**Dependence of the effective hole mass of MgCdS2 (P3m1) on share of S replaced by Se**

A target effective hole mass of 0.363 mₑ for MgCdS2 (P3m1), within 0.002 mₑ, is approached by varying the share of S replaced by Se, with each run computed using PBE in VASP 6.6.1. The search was confined to the discrete settings 0, 16.7, 66.7, 83.3 and 100 %.

A value of 0.487 mₑ results from the initial calculation at 16.7 %. A value above the target is obtained, so a second point is required to establish the trend. At 83.3 %, 0.368 mₑ results. The direction is confirmed but the distance is too short, so the next run is placed at 100 %. It results in 0.363 mₑ. The tolerance is therefore satisfied, and the search was completed after three runs.